The aim is to find the biaxial strain in the (010) plane at which the maximum atomic spin moment of GaFe4Os2Sn (Amm2) reaches 2.881 μB, to within 0.005 μB. Calculations with LAK in VASP are used for this. The crystal structures had been relaxed beforehand with PBEsol. Only the following settings can be calculated: -2.4, -1.2, 0, +1.2 and +2.4 %.

Starting at 0 % gives 2.904 μB. As the value is too high and the direction is not yet known, the next run is at +2.4 %. It yields 2.962 μB. The straight line through the two most recent runs meets the target at about −1.0 %. At −1.2 %, the nearest setting, the result is 2.884 μB. That meets the target of 2.881 μB within the tolerance, and the search stops after three runs.